**Finding the biaxial strain in the (001) plane that sets the strain normal to the plane of In2BiSbTe6 (R3m)**

For In2BiSbTe6 (R3m), the biaxial strain in the (001) plane is changed until the strain normal to the plane is -2.0 %, within 0.3 %. All runs are done with PBE+D3(BJ) in VASP. Only the values -2, -1, +1 and +2 % can be sampled in the calculations.

At -2 %, the first run gives 2.6 %. The value is too high at this point. We moved to -1 %, since a crystal that is stretched in a plane usually gets thinner across it. The new value is 1.3 %. From a straight line through the last two points, the target lies at about +1.5 %. The run at +2 % gives -2.8 %. The last two runs, joined by a straight line, point to about +1.4 %. At +1 %, the nearest available setting, the result is -1.4 %. We found no setting that fits. +1 % and +2 % are neighbouring settings, and their results bracket the target of -2.0 %. Both fall outside the tolerance. +1 % gives the closest value, -1.4 %. A straight line between the two results meets the target at about +1.4 %.

The following table gives all runs above, in the sequence in which they were made.

\begin{tabular}{lr}
\hline
strain (\%) & normal strain (\%) \\
\hline
-2 & 2.6 \\
-1 & 1.3 \\
2 & -2.8 \\
1 & -1.4 \\
\hline
\end{tabular}